The aim was a volume per atom of 10.23 Å³ for Ti2TaWN4 (P3m1), within 0.05 Å³, by adjusting the biaxial strain in the (0001) plane. All runs were PBEsol calculations in VASP 6.6.1. We can run at -3, -1.5, 0, +1.5 and +3 %, but not at anything in between or beyond those.

Starting at 0 %, I obtained 9.95 Å³. Because stretching a crystal usually gives it more volume, a value that is too low tells you which side of the range to search. I therefore went to +3 % and got 10.46 Å³. A straight line through the last two runs reaches the target at about +1.6 %. The nearest available setting is +1.5 %, which gave 10.20 Å³. That falls within the tolerance, so no further runs were needed.